The task: find one of 13 crystals of space group I-4m2 whose elastic constant C11 is 157 GPa, within 10 GPa. We calculate candidates one by one with PBEsol in VASP. We already know the mean nearest-neighbour distance of every candidate from earlier calculations. Here they are.

| candidate | mean nearest-neighbour distance (Å) |
|---|---|
| AlIn2Sb2As | 2.6687 |
| Al2GaAsP2 | 2.3848 |
| Zn2CdS3 | 2.3617 |
| YGa2N3 | 2.0212 |
| WMoB2 | 2.0905 |
| Al2InAs2P | 2.4566 |
| MgHg2Te3 | 2.8032 |
| In2BP3 | 2.3024 |
| Ge5C | 2.2642 |
| LuNbSi2O8 | 1.7138 |
| BeCd2Te2Se | 2.5594 |
| GaIn2AsP2 | 2.4830 |
| Al4GaAs3N2 | 2.2151 |

For crystals of space group I-4m2, earlier results link the two properties: when the mean nearest-neighbour distance is larger, the elastic constant C11 is mostly lower. We choose candidates with this in mind.

We start with Zn2CdS3. The result is 115 GPa.

We need a higher value, so we move to a smaller mean nearest-neighbour distance. Ge5C has 2.2642 Å and gives 154 GPa.

This crystal meets the target. No further calculation is needed.